### Selecting among crystals of space group P2/m by density of states near the Fermi level

This section follows a search through 11 crystals of space group P2/m for a density of states near the Fermi level of 1.28 states/eV per atom, with a tolerance of 0.03 states/eV per atom, where each candidate was calculated in turn with LDA in CP2K. The crystal structures used here had been relaxed beforehand with PBEsol. Each candidate's mean atomic mass, available before the search, appears in the table below.

```
candidate,mean atomic mass (u)
Co2CuAg3,84
Al2Cu,39
FeCo3,58
MnFeCo2,57
MnFe2Ni3,57
NiCuSe2S2,57
FeNiP4,40
Al3CuAg,50
CoNi2Cu,60
Al7Co,31
Fe2CoNi,57
```

Earlier results for crystals of space group P2/m show that those with a higher mean atomic mass mostly have a higher density of states near the Fermi level, and this guided the choice of candidates.

For Fe2CoNi, the first candidate, the calculated density of states near the Fermi level is 0.95 states/eV per atom. As the result falls short of the target, CoNi2Cu, with a higher mean atomic mass of 60 u, is calculated next and gives 1.29 states/eV per atom. The value is close enough to 1.28 states/eV per atom to identify this crystal as the one sought, after two runs.